The aim here is to find the biaxial strain in its plane at which the film height of Sb2Te2S (single layer) reaches 7.118 Å, to within 0.010 Å. This was done with calculations using LDA in CP2K. The calculations were limited to the settings -0.75, 0, +0.75 and +1.5 %. Any answer therefore refers to one of these values rather than to a point in between.

I started at 0 %, which gives 7.096 Å.

This is too low. One result is not enough to tell which way to move, so a second run was done at -0.75 %, and it gives 7.149 Å. None of the available settings met the tolerance. The target, 7.118 Å, lies between the results for -0.75 % and 0 %, two neighbouring settings, and 0 % comes closest with 7.096 Å. Drawing a straight line between the two results gives an estimate of about -0.31 % for the target.